Out of 10 crystals of space group P2/m that contain nickel, the goal is one with a Debye temperature of 440 K, within 8 K. Candidates are calculated one after another with EAM in LAMMPS. The mean atomic mass of each candidate, known in advance, is listed here.

```
candidate   mean atomic mass (u)
CoNi2Pt3                     127
Ni2Cu3Au3                    112
Fe2Ni8PdPt                    74
NiCu2Ag                       73
CoNiPdPt                     105
Co3Ni5                        59
FeCo2Ni                       58
Co4Ni8PdPt                    72
FeCoNiPd                      70
Al5Ni                         32
```

Earlier results for crystals of space group P2/m that contain nickel show that those with a higher mean atomic mass mostly have a lower Debye temperature. That is a useful guide when choosing the next candidate.

First up is CoNiPdPt, with a Debye temperature of 304 K.

We are below the target, so I chose FeCo2Ni, which has a lower mean atomic mass (58 u). The calculation gives 390 K.

That is too low, so the next candidate should have a lower mean atomic mass: Al5Ni, with 32 u. It gives 433 K.

So this crystal is the one, found after three runs.